The question is which of 15 crystals of space group P-4m2 that contain carbon has a transverse speed of sound of 1.454 km/s, within 0.100 km/s. The transverse speed of sound is calculated with PET-OMat-S in UPET, one candidate at a time. The mean atomic mass is already known for every candidate, as listed below.

```
candidate    mean atomic mass (u)
Sc2Pd3Ru3C2                    74
Sc2Fe3Ru3C2                    58
GePb2C                        125
Si7C                           26
GePb4C3                       117
GeSn4C3                        73
Sc2Co3Ru3C2                    59
Si2GeC                         35
Si4GeC3                        28
HfTaC2                         96
Si14GeC                        30
SnC3                           39
TiSi3C4                        23
Y3V3Tl2C2                      85
NbSiC2                         36
```

Looking at earlier results for crystals of space group P-4m2 that contain carbon, the ones with a higher mean atomic mass mostly show a lower transverse speed of sound, so the mean atomic mass serves as a guide in the choice.

First up is Sc2Fe3Ru3C2, with a transverse speed of sound of 3.573 km/s. To bring the value down, the next candidate needs a higher mean atomic mass. That is GePb4C3, with 117 u, which gives 1.862 km/s. Too high. A higher mean atomic mass should help, so GePb2C is next, with a mean atomic mass of 125 u, and it gives 1.492 km/s. So this crystal is the one, found after three runs.